The task: find the share of Sn replaced by Pb at which CoSn2 (I4/mcm) has a density of states near the Fermi level of 0.92 states/eV per atom, to within 0.02 states/eV per atom. Each run is a WC calculation in FLEUR. The structures themselves were relaxed with r2SCAN, not with the method used for the values. Keep in mind that runs can be done at 0, 25, 50, 75 and 100 % and nowhere in between.

The search begins at 50 %, which gives 0.75 states/eV per atom. We are too low, and a single run says nothing about the direction. So we also run at 25 %, which gives 0.66 states/eV per atom.

From the last two runs, a linear estimate puts the target at about 97 %. At 100 %, the nearest available setting, the result is 0.97 states/eV per atom. The results at 50 % and 100 % bracket the target. A run at 75 %, between the two, gives 0.86 states/eV per atom. The target 0.92 states/eV per atom falls between the results of the neighbouring settings 75 % and 100 %. Both are outside the tolerance, so no setting succeeds. The nearest is 100 % with 0.97 states/eV per atom, and a line through both results crosses the target at roughly 89 %.

All runs described so far are collected in the following table in the order of calculation.

| share replaced (%) | DOS within 0.4 eV of the Fermi level (states/eV per atom) |
|---|---|
| 50 | 0.75 |
| 25 | 0.66 |
| 100 | 0.97 |
| 75 | 0.86 |